Calculations with MACE-MPA-0 in MACE are used to find which of 10 crystals of space group Cm has a volume per atom of 24.5 Å³ to within 0.6 Å³, treating one candidate at a time. Values of mean atomic mass, already available for each candidate, are as follows.

| candidate | mean atomic mass (u) |
|---|---|
| MgZn3Se4 | 67 |
| Al2Ga3Sb3As2 | 78 |
| Al3B3AsN5 | 22 |
| Al3Ga2P5 | 38 |
| Sc2Ge2Te4Se | 92 |
| TiVO4 | 27 |
| AlSbAsP | 64 |
| Sc3AlGa2N6 | 32 |
| Fe4Ni3PdB8 | 37 |
| Y3ScSi6N8O6 | 29 |

Earlier results show a trend for crystals of space group Cm: those with a higher mean atomic mass mostly have a larger volume per atom. Candidates are chosen with this in mind.

1. The first calculation concerns Sc3AlGa2N6. Its volume per atom comes out at 12.8 Å³.
2. Since the value falls short of the target, the next candidate should have a higher mean atomic mass. The calculation for MgZn3Se4, whose mean atomic mass is 67 u, gives 24.6 Å³.

This satisfies the tolerance, so the crystal is the one sought. The search required two runs in total.